Calculations with HSE06@PBE in GPAW, carried out for one candidate at a time, are used to find which of 14 crystals of space group Pm has a minimum direct gap of 1.116 eV within 0.100 eV. The calculations start from structures that had already been relaxed with r2SCAN.

The table below lists the candidates together with their known mean atomic mass.

| candidate | mean atomic mass (u) |
|---|---|
| SiGe5N8 | 35.95 |
| Si3Ge2PbN8 | 39.20 |
| MgZnO2 | 30.42 |
| Si4GePbN8 | 36.02 |
| ZnAl2SnN4 | 36.76 |
| RbAuH2S2 | 58.10 |
| Si3Sn3N8 | 39.46 |
| SiGe4SnN8 | 39.24 |
| ZnAl2GeN4 | 31.00 |
| Ge2SiN4 | 32.77 |
| ZnAl2SiN4 | 25.43 |
| Al3InO6 | 29.18 |
| MgHg3S4 | 94.29 |
| ZnCd2HgSe4 | 100.83 |

Earlier results for crystals of space group Pm show that those with a higher mean atomic mass mostly have a smaller minimum direct gap. This trend guides the choice of candidates.

For the first candidate, SiGe4SnN8, the calculation gives 3.358 eV. This is too high, so a crystal with a higher mean atomic mass is taken next: ZnCd2HgSe4, whose mean atomic mass is 100.83 u. It gives 1.040 eV. This crystal thus meets the target of 1.116 eV within the tolerance and ends the search after two runs.